The strain along [100] under uniaxial stress giving a mean nearest-neighbour distance of 2.7115 Å ± 0.0020 Å for ZrTiSiGe (Pmm2) is sought. Runs are made with PBEsol in Quantum ESPRESSO 7.5. Runs are possible only at the following settings: -3, -1.5, 0, +1.5 and +3 %.

The first run is made at 0 %. Result: 2.6828 Å.

Result so far: too low. It is known that stretching a crystal usually moves its atoms apart. Accordingly, +1.5 % was run next and gave 2.6942 Å.

The last two runs, joined by a straight line, put the target near +3.8 %. At +3 %, the nearest available setting, 2.7104 Å is obtained.

This falls within the tolerance, so no further settings were tried.

The runs described above are tabulated below in order of execution.

| strain (%) | mean nearest-neighbour distance (Å) |
|---|---|
| 0 | 2.6828 |
| 1.5 | 2.6942 |
| 3 | 2.7104 |